### Finding the biaxial strain in the (0001) plane that gives CdIr4 (R-3m) a chosen strain normal to the plane

At which biaxial strain in the (0001) plane does the strain normal to the plane of CdIr4 (R-3m) reach 0.563 %, within 0.100 %? This section answers the question with PET-OMat-S calculations in UPET. Keep in mind that the settings are fixed in advance. Only -1.5, -0.75, +0.75 and +1.5 % can be used.

The search begins with a run at −1.5 %, which gives 1.028 %.

We know that a crystal that is stretched in a plane usually gets thinner across it. With the current value too high, this points to −0.75 % as the next setting, which gives 0.517 %.

Since this is close enough to 0.563 %, the search is complete.

Between the runs, an interpolation gives about −0.818 % as the point where the value equals 0.563 % exactly.